Our task is to find, among 10 crystals of space group C2, a crystal whose band gap equals 3.330 eV within 0.200 eV. Calculations with HSEsol in the unnamed plane-wave code are carried out for one candidate at a time. It should be mentioned that the crystal structures had been relaxed with PBEsol before these values were calculated.

For all candidates, the mean atomic mass is known in advance. The values are as follows.

| candidate | mean atomic mass (u) |
|---|---|
| Si3Ge3N8 | 29.6 |
| Si2Ge3SnN8 | 36.1 |
| LiAsP3HO10 | 21.0 |
| Zn5Se2S3 | 58.1 |
| Ge3Sn3N8 | 49.0 |
| Si2CO6 | 18.2 |
| Sn2CO6 | 38.4 |
| Si5Ge7 | 54.1 |
| Ge2CO6 | 28.1 |
| Si5Sn7 | 80.9 |

Earlier results for crystals of space group C2 show that those with a higher mean atomic mass mostly have a smaller band gap. This guides the choice of the next candidate. The first candidate is Si3Ge3N8. Its band gap comes out as 4.435 eV. The value lies above the target, which points to a crystal with a higher mean atomic mass. For Si2Ge3SnN8, with 36.1 u, the result is 3.329 eV. This crystal is therefore the one sought, and the search ends here.